Biaxial strain in the (100) plane as a means of setting the volume per atom of MgZn2O3 (I-4m2)

Using VASP with PBEsol, we determine the biaxial strain in the (100) plane at which the volume per atom of MgZn2O3 (I-4m2) comes to 11.71 Å³, allowing a tolerance of 0.02 Å³. Runs are limited to -1, 0, +1 and +2 %, and no intermediate settings are available.

At 0 %, the starting point, the result is 11.85 Å³.

Physically, stretching a crystal usually gives it more volume. As the value so far is too high, the next run was made with −1 %, which yields 11.72 Å³. The deviation from the target is now within the tolerance. In all, two runs were made.